For NbAl4Mo (F222), we seek the pressure at which the lattice parameter b equals 8.300 Å within 0.020 Å, using PBE calculations in SIESTA. For reference, the available settings are 0, 5, 10 and 15 GPa, and no others.

Starting at 0 GPa, the calculation gives 8.427 Å. The current value is too high. From physics, pressure usually shortens the lattice parameters, so the search steps to 10 GPa. This gives 8.188 Å. A linear estimate from the last two runs puts the target near 5.3 GPa. The closest setting that can be used is 5 GPa, and it gives 8.296 Å. The value is now close enough to 8.300 Å, and the search ends after three runs.